For MgO (rock salt), we need the strain along [110] under uniaxial stress at which its volume per atom comes to 9.495 Å³ within 0.005 Å³. We find it with rigid-ion Morse runs in LAMMPS. Only the settings -2.25, -1.5, -0.75 and 0 % are available for runs.

A first run at 0 % returns 9.530 Å³.
Next comes -1.5 %, chosen because stretching a crystal usually gives it more volume and the value so far is too high. This run gives 9.458 Å³.
Next, a linear estimate: about -0.73 %. The nearest available setting is -0.75 %, and it gives 9.494 Å³.
The target of 9.495 Å³ is thus met within the tolerance after three runs.